At which share of S replaced by Te does the volume per atom of Cd4SeS3 (Cm) reach 30.237 Å³, within 0.300 Å³? Calculations with OFR2 in VASP answer this question. At present, runs can be set up at 0, 33.3, 66.7 and 100 % only.

A first run at 100 % results in 32.643 Å³. A value that is too high, from a first run at an extreme setting, leaves settings on one side only. Next in line was 33.3 %, which gave 27.911 Å³.

Drawing a straight line through the last two results puts the target near 66 %, so the next run is at 66.7 %. It gives 30.160 Å³. This lies within the tolerance, and the search ends here.

Below, the runs appear in the sequence in which they were carried out.

| share replaced (%) | volume per atom (Å³) |
|---|---|
| 100 | 32.643 |
| 33.3 | 27.911 |
| 66.7 | 30.160 |